**BaSnO3 (cubic perovskite): choosing the strain along [001] under uniaxial stress to reach a given density**

I searched for the strain along [001] under uniaxial stress at which the calculated density of BaSnO3 (cubic perovskite) equals 7.25 g/cm³ within 0.01 g/cm³. All runs used PBEsol in the unnamed plane-wave code. I could run the calculations only at the following settings: -1, 0, +1 and +2 %.

The first run, at 0 %, gave 7.21 g/cm³. It is known that stretching a crystal usually lowers its density. Because the current value was too low, this pointed to -1 % as the next setting, and the run there gave 7.25 g/cm³. With this value inside the tolerance, I ended the search, having made two runs.